### Looking through films with (110) faces for the ionisation energy we are after

The search runs over 9 films with (110) faces. The target ionisation energy is 7.36 eV, within 0.10 eV. One candidate at a time gets a PBEsol calculation in the unnamed code. Earlier calculations already give the band gap for each candidate. The table shows them.

```
candidate	crystal structure	film	band gap (eV)
NbBiO4(110)	Cmc2_1	7.6 Å	2.409
CsCl(110)	CsCl type	5.8 Å	4.465
LaNbO4(110)	C2/c	4.9 Å	4.237
TiO2(110)	Pbcn	10.5 Å	2.640
TiPdSi(110)	half-Heusler	10.3 Å	0.152
ReMoTe2S2(110)	Imm2	10.1 Å	0.147
SnPbO3(110)	Cmcm	6.2 Å	1.606
ZnMoO4(110)	P2/c	7.2 Å	2.433
GeO2(110)	C222_1	4.4 Å	3.450
```

Here is a rule of thumb for films with (110) faces. When the band gap is larger, the ionisation energy is mostly higher, too. Earlier results support this, and we use it to choose.

The search begins with SnPbO3(110). Its ionisation energy is 5.50 eV. We fell short. So we pick GeO2(110), which has a larger band gap of 3.450 eV. The result is 8.28 eV. The last two results define a straight line. That line reaches the target near a band gap of 2.840 eV. So we take TiO2(110), at 2.640 eV, and get 7.33 eV. That result falls inside the tolerance. The search ends here with this crystal, after three runs.